Band gap among crystals that contain aluminium

To find which of 10 crystals that contain aluminium came to a band gap of 1.927 eV, within 0.100 eV, candidates were calculated singly in CP2K 2026.2 with PBE. Values of volume per atom from earlier calculations were available for all candidates and are given below.

| candidate | structure | volume per atom (Å³) |
|---|---|---|
| AlGaAsN | Pmm2 | 16.64 |
| Al2SbAs | P3m1 | 26.91 |
| LiAlO2 | P4_12_12 | 10.72 |
| La2LuAl3O9 | Cmmm | 10.76 |
| Ta4Al11Rh | C222 | 15.83 |
| ScAlIn2O6 | P-6m2 | 12.33 |
| AlGaIn2N4 | Pc | 13.54 |
| AlIn2Sb3 | P3m1 | 34.56 |
| NbAl5 | P6_322 | 16.38 |
| TiTa2Al9 | Fmmm | 15.90 |

Among crystals that contain aluminium, a larger volume per atom had mostly gone with a smaller band gap in earlier results. The choice was guided by this.

First, Al2SbAs was taken, giving a band gap of 0.252 eV.

To raise the value, AlGaAsN was calculated next, its volume per atom being 16.64 Å³ and thus smaller. The result was 0.000 eV.

AlGaAsN went against the expected trend, moving away from the target, which showed that more than the volume per atom mattered. Since the value fell short of the target, the next candidate was LiAlO2, with a smaller volume per atom of 10.72 Å³. Its result was 4.593 eV.

A linear estimate from the last two results placed the target near a volume per atom of 14.16 Å³. The closest candidate left was AlGaIn2N4, with 13.54 Å³, which gave 0.770 eV.

The straight line through the last two points reached the target at a volume per atom near 12.69 Å³. The next candidate was therefore ScAlIn2O6, whose volume per atom is 12.33 Å³. It gave 1.949 eV.

With this result the crystal sought was found, and no further candidates were calculated.